Selecting among crystals that contain vanadium by formation energy

Using MACE-MPA-0 in MACE, we calculate the formation energy of 17 crystals that contain vanadium one by one until a value of 0.239 eV/atom, within 0.050 eV/atom, is found. Earlier calculations give the volume per atom for every candidate, as listed in the following table.

```
candidate  structure  volume per atom (Å³)
VMoSe4          Cmmm                21.541
VCuS2          P-3m1                14.482
VSi2          I4/mmm                12.675
V7Ir          I4/mmm                13.483
RbVCuN2        P-4m2                16.803
VSb3N5            Cm                16.182
YVNi2Sn2         R3m                19.482
Hf3V2           P3m1                19.077
Sc4VN5          R-3m                10.809
ZrNb2V2N5       Imm2                10.441
TaV2N3         P-6m2                 9.532
Ta2VN3         P-62m                10.748
Ta3NbV2N6         P3                10.742
TiTaVSi6          P2                13.785
ZrVCu6          Pmm2                13.618
TiVC          P4/nmm                11.545
V7Cu           Im-3m                13.072
```

Earlier results for crystals that contain vanadium link a larger volume per atom to a higher formation energy in most cases, and the candidates are chosen accordingly.

The first candidate is Ta3NbV2N6, with a calculated formation energy of -0.956 eV/atom. Being below the target, the result calls for a larger volume per atom. The next candidate, Hf3V2 at 19.077 Å³, gives 0.247 eV/atom. With a result matching 0.239 eV/atom, this crystal is the one sought, identified after two runs.